## Progress on adjusting pressure to bring the lattice parameter c of ZnTe (P6_422) to a target value

Using PBEsol in VASP 6.6.1, we search for the pressure that brings the lattice parameter c of ZnTe (P6_422) to 9.570 Å, accepting any result within 0.010 Å. The setup allows runs at 0, 2, 4, 6 and 8 GPa only, and nothing in between.

A first run at 2 GPa yields 9.489 Å. Our current value was too low. Physics helps here: pressure usually shortens the lattice parameters. That fixes the side of the next setting, 0 GPa, and the run there gave 9.575 Å. That result falls inside the tolerance, and the search ends after two runs.